Finding a crystal with a chosen net spin moment per atom among films that contain iridium

The aim is to find, among 16 films that contain iridium, one whose net spin moment per atom comes to 0.40 μB, within 0.07 μB. I ran PBEsol in GPAW for one candidate at a time.

The table below lists the density of states near the Fermi level of each candidate, taken from earlier calculations.

| candidate | crystal structure | film | DOS within 0.2 eV of the Fermi level (states/eV per atom) |
|---|---|---|---|
| Mn2AuIr(110) | P4/mmm | 5.9 Å | 1.08 |
| CoIr2(100) | Immm | 6.7 Å | 1.34 |
| Mn2PtIr(001) | C2/m | 4.3 Å | 1.25 |
| TiAlCuIr(110) | – | 8 Å, Ti at the surface | 0.62 |
| AlCo2Ir(010) | Immm | 4.1 Å | 1.08 |
| CoNi2Cu2Ir(100) | – | 12 Å, Ir at the surface | 1.01 |
| V2RhIr(110) | – | 8 Å, Rh at the surface | 1.24 |
| CoNi2CuIr(001) | – | 12 Å, Ir at the surface | 1.30 |
| Al2CoIr(110) | P4/mmm | 8.3 Å | 0.60 |
| V2PtIr(110) | – | 8 Å, Pt at the surface | 1.28 |
| Co2Ir(0001) | – | 12 Å, Ir at the surface | 1.04 |
| Co2Ir3(001) | – | 10 Å, Co at the surface | 1.31 |
| Co5Ir(010) | Cmmm | 21.0 Å | 1.47 |
| CoPt2Ir(010) | – | 8 Å, Co at the surface | 1.51 |
| Ir3Ru3Se2O10(010) | – | 10 Å, Se at the surface | 0.69 |
| Ga3Co2Ir(110) | P4/mmm | 6.2 Å | 0.77 |

Earlier results show that, among films that contain iridium, a higher density of states near the Fermi level mostly goes with a larger net spin moment per atom. This guided which candidate I tried next.

First I calculated Ga3Co2Ir(110) and got 0.11 μB. Since the result was too low, the next candidate needed a higher density of states near the Fermi level. I chose CoNi2Cu2Ir(100), with 1.01 states/eV per atom, and got 0.43 μB. This crystal is the one I was looking for, so the search ends here.